In this example we had 14 crystals of four elements and wanted to find one with a mean nearest-neighbour distance of 2.521 Å, within 0.030 Å. We calculated the mean nearest-neighbour distance with AM05 in VASP 6.6.1, one candidate at a time. Before starting, we collected the known mean atomic mass of each candidate in a table.

| candidate | structure | mean atomic mass (u) |
|---|---|---|
| Ta2NbCN2 | Pm | 82 |
| SrCa3Nb2O9 | P-3m1 | 36 |
| AlNiRuMo | P4mm | 71 |
| Be2SiSnN4 | Ama2 | 28 |
| ZrHfPb2O6 | R3m | 78 |
| LiInSeS | I2_12_12_1 | 58 |
| GaInTeS | Pm | 86 |
| AlNiAgPt | Pmmm | 97 |
| Ba2ZrHfO6 | Fm-3m | 64 |
| In3BP2N2 | P-4m2 | 56 |
| Cd4TeSeS2 | P3m1 | 90 |
| In2SiGeO7 | Cm | 40 |
| HfNbCN | P4/mmm | 74 |
| ScAlGa2O6 | R3 | 31 |

From earlier results we knew that, for crystals of four elements, the mean nearest-neighbour distance mostly rose with the mean atomic mass. So when we needed a larger mean nearest-neighbour distance, we looked at candidates with a higher mean atomic mass. The first candidate was Ba2ZrHfO6, and its mean nearest-neighbour distance came out as 2.255 Å. Too low. We moved to a crystal with a higher mean atomic mass and chose GaInTeS, at 86 u. Its result was 2.515 Å. The value lay within the tolerance, so this crystal was the one, and the search was complete after two runs.